Finding the strain along [11-20] under uniaxial stress that gives BiSbTe3 (P3m1) the right minimum direct gap

The aim here is to find the strain along [11-20] under uniaxial stress at which the minimum direct gap of BiSbTe3 (P3m1) reaches 0.355 eV, within 0.010 eV. Calculations with r2SCAN+D3(BJ) in VASP provide the answer. Because runs can only be performed at 0, +1.5, +3 and +4.5 %, the question comes down to choosing among these settings.

The first run, at 0 %, gives 0.425 eV.

The search began at the edge of the range, where the result turned out too high. That narrowed the options to settings on one side only, and the following run, with +1.5 %, gives 0.357 eV. This is within the tolerance of the target value, so no further runs are needed.